Which of 14 films with (100) faces has an ionisation energy of 4.55 eV within 0.03 eV? Candidates calculated in turn with r2SCAN+D3(BJ) using GPAW. Before the runs, all structures had been relaxed with PBEsol.

Candidates with their band gap, as calculated before:

| candidate | crystal structure | film | band gap (eV) |
|---|---|---|---|
| AlGaInN3(100) | P2_1 | 9.8 Å | 1.786 |
| ZnCd2SeS2(100) | I-4m2 | 8.1 Å | 1.971 |
| Al2Ga2In2Sb3As3(100) | – | 8 Å, Sb at the surface | 0.567 |
| AlGaInAs3(100) | – | 8 Å, As at the surface | 1.257 |
| SiGeO4(100) | P2_1 | 4.4 Å | 4.991 |
| GaIn2AsP2(100) | Imm2 | 8.2 Å | 1.437 |
| AlGa4As5(100) | Imm2 | 4.0 Å | 1.952 |
| GaInP2(100) | Pmn2_1 | 10.0 Å | 1.346 |
| Al2Ga2In2As3P3(100) | – | 8 Å, P at the surface | 1.364 |
| Al2GaAs3(100) | I-4m2 | 10.1 Å | 1.057 |
| GaIn2P3(100) | I-4m2 | 4.0 Å | 1.815 |
| Ga5As3P2(100) | Imm2 | 7.9 Å | 1.361 |
| Ga2InAs2P(100) | I-4m2 | 8.1 Å | 1.147 |
| Ga3As2P(100) | I-4m2 | 7.9 Å | 1.300 |

Among films with (100) faces, those with a larger band gap have mostly had a higher ionisation energy in earlier results, so the search uses band gap as a guide. GaInP2(100) first. Result 5.50 eV. Above target, so smaller band gap next: Al2Ga2In2Sb3As3(100), band gap 0.567 eV, gives 4.53 eV. This is the crystal sought. Search closed.